Using PET-OMAD-S in UPET 0.3.1, we calculate the longitudinal speed of sound of 9 crystals of space group C2/m one by one until we find a longitudinal speed of sound of 5.271 km/s within 0.200 km/s.

Before starting, it helps to collect what earlier calculations tell us about the mean nearest-neighbour distance of each candidate:

| candidate | mean nearest-neighbour distance (Å) |
|---|---|
| SiGe2 | 2.38 |
| NbSb2 | 2.84 |
| Cu6Ag | 2.51 |
| HfTaC2 | 2.24 |
| ZrTi6N7 | 2.09 |
| Hf6C5 | 2.23 |
| Sc3BiN4 | 2.21 |
| Sc4AlInN6 | 2.16 |
| Mg3As2 | 2.66 |

Previous results for crystals of space group C2/m indicate that the longitudinal speed of sound is mostly lower when the mean nearest-neighbour distance is larger. That helps us choose among the candidates.

For Cu6Ag, the first crystal we calculate, the longitudinal speed of sound is 4.636 km/s. The result is below target, so HfTaC2, with a smaller mean nearest-neighbour distance of 2.24 Å, is next. It gives 5.971 km/s. Fitting a straight line to the last two results points to a mean nearest-neighbour distance of about 2.38 Å. The nearest candidate left is SiGe2 with 2.38 Å, and we find 5.402 km/s. That makes it the crystal we set out to find.